### Controlling the density of Ti4Co5Ni (P4/mmm) by biaxial strain in the (110) plane

At what biaxial strain in the (110) plane does the density of Ti4Co5Ni (P4/mmm) reach 7.380 g/cm³ within 0.009 g/cm³? Runs with PBEsol in the unnamed plane-wave code settle this. Calculations are available only at -1, -0.5, 0, +0.5 and +1 %, so the answer must be chosen from these settings.

At +0.5 %, the starting point, the result is 7.423 g/cm³. Because stretching a crystal usually lowers its density, a value that is too high calls for a move to +1 %. That setting gives 7.380 g/cm³. With this result inside the tolerance, the search stops.